The task is to identify, among 11 crystals that contain molybdenum, a crystal whose formation energy equals −0.2234 eV/atom within 0.0400 eV/atom. Calculations are performed with PBE in the unnamed code for one candidate at a time. Earlier calculations provide the mean nearest-neighbour distance for every candidate, and these values are collected in the table below.

| candidate | mean nearest-neighbour distance (Å) |
|---|---|
| Nb2V2WMo (C2/m) | 2.7248 |
| Al10WMo (P312) | 2.7544 |
| Ti3MoN2 (Imm2) | 2.0278 |
| VMoN2 (Pmm2) | 2.1122 |
| Nb3Mo2N5 (R-3m) | 2.1849 |
| ZrFe3Mo3Sn6 (Cmm2) | 2.7777 |
| Zr2WMoSi4Ge4 (Pmm2) | 2.7449 |
| ReMoTe2S2 (Imm2) | 2.5048 |
| TiIn2MoO6 (P4/mmm) | 2.1151 |
| NbMo3N4 (C2/m) | 2.1761 |
| TaCo8NiMo2 (Pmm2) | 2.5222 |

For crystals that contain molybdenum, earlier results indicate that a larger mean nearest-neighbour distance mostly comes with a higher formation energy, so the next candidate is picked accordingly.

As the first candidate we take NbMo3N4. Its formation energy comes out at −0.5418 eV/atom.

The result is below the target, so we continue with ReMoTe2S2, a candidate with a larger mean nearest-neighbour distance (2.5048 Å), and obtain −0.4822 eV/atom.

This is too low, so the next candidate should have a larger mean nearest-neighbour distance. We choose Zr2WMoSi4Ge4, whose mean nearest-neighbour distance is 2.7449 Å, and obtain −0.2416 eV/atom.

The crystal therefore matches the target within the tolerance and is the one the search was looking for.